## Screening of films that contain oxygen by electron affinity

A crystal with an electron affinity of 6.091 eV, to within 0.200 eV, is to be found among 11 films that contain oxygen. Each candidate is calculated in turn with PBE in SIESTA. The structures used here were obtained beforehand by relaxation with PBEsol. Earlier calculations provide the band gap of every candidate. The values are shown below.

```
candidate         crystal structure    film  band gap (eV)
Sc2GaInO6(10-10)              P-3m1  11.7 Å            2.1
BaSrHf2O6(100)                I-42m   8.7 Å            3.7
ZrGeO4(010)                    Cmmm  13.4 Å            1.2
Ga2O3(100)                     C2/m  11.9 Å            2.2
La2CdSnO6(001)               P2_1/c  12.0 Å            1.8
Ba2LaTaO6(010)                 C2/m  12.1 Å            2.8
Mg2ZnCdO4(110)                 P4mm   4.4 Å            1.6
SrHfO3(100)                  I4/mcm  11.4 Å            4.1
HfSnO4(100)                    Cmmm  10.2 Å            1.1
TiO2(001)                  I4_1/amd   9.6 Å            1.4
CaMgO2(10-10)                  R-3m   3.7 Å            2.8
```

Earlier results for films that contain oxygen show that those with a larger band gap mostly have a smaller electron affinity. This was used to guide the choice of candidates. First, Mg2ZnCdO4(110) is calculated, giving an electron affinity of 3.247 eV. Since the value is too low, a candidate with a smaller band gap is chosen. HfSnO4(100) (1.1 eV) gives 6.122 eV. The target 6.091 eV is thereby met, so this crystal was taken as the one looked for.